## Finding the biaxial strain in the (001) plane at which SiO2 (P1) has the desired minimum direct gap

Calculations with PBEsol, run in GPAW 26.7.0, are used to find the biaxial strain in the (001) plane that gives SiO2 (P1) a minimum direct gap of 6.34 eV within 0.01 eV. Runs may be made at -0.75, 0, +0.75 and +1.5 %. No other settings are possible.

At 0 %, the first calculation yields 6.46 eV.

Since the result lies above the target and the direction is not yet known, a second run is made at +0.75 %, giving 6.41 eV.

By a linear estimate from the last two runs, the target lies near +1.80 %. The closest available setting, +1.5 %, gives 6.34 eV.

This agrees with the target of 6.34 eV within the tolerance. The search stops.